Problem: at which biaxial strain in the (11-20) plane does the in-plane stress of BiFeO3 (R3c) reach 2.0 GPa, to within 0.3 GPa? This is answered by calculations with PBEsol in the unnamed code. The runs are restricted to -2, -1, +1 and +2 %, and no other settings are available.

We start at +1 % and obtain 1.5 GPa. So far the result is too low, and more stretching needs more tensile stress. This points to +2 %, where we obtain 2.9 GPa. Neither +1 % nor +2 % gives a result within the tolerance, although the target of 2.0 GPa lies between them and no setting exists in between. The closest result is that of +1 %, namely 1.5 GPa. A straight line through the two results meets the target at about +1.4 %.